### Finding a target Young's modulus among crystals of space group Amm2

Which of 12 crystals of space group Amm2 has a Young's modulus of 124 GPa, within 8 GPa? The Young's modulus is calculated for one candidate at a time, with r2SCAN in VASP 6.6.1.

Earlier calculations give the mean nearest-neighbour distance of each candidate. The table lists them.

| candidate | mean nearest-neighbour distance (Å) |
|---|---|
| SiGe7 | 2.43 |
| Si7C | 2.14 |
| B4SbP3 | 1.99 |
| ZrPN3 | 1.73 |
| In4As3P | 2.60 |
| GaB3Sb4 | 2.33 |
| AlB3As4 | 2.13 |
| Si7Ge | 2.36 |
| Si7Sn | 2.38 |
| In4SbP3 | 2.59 |
| B4BiP3 | 2.00 |
| Si5GeSn2 | 2.42 |

We can use a trend here. Earlier results for crystals of space group Amm2 show that the Young's modulus is mostly lower where the mean nearest-neighbour distance is larger. This points to the next candidate.

1. For AlB3As4, the first candidate, the calculation gives 208 GPa.
2. That is too high. So a crystal with a larger mean nearest-neighbour distance comes next: SiGe7, whose mean nearest-neighbour distance is 2.43 Å. It gives 104 GPa.
3. By a straight line through the last two points, the target needs a mean nearest-neighbour distance near 2.37 Å. Si7Sn is closest, at 2.38 Å, and gives 146 GPa.
4. Too high. We move to a larger mean nearest-neighbour distance and pick Si5GeSn2 (2.42 Å). The result is 126 GPa.

The result matches 124 GPa within the tolerance. The search among the crystals stops here.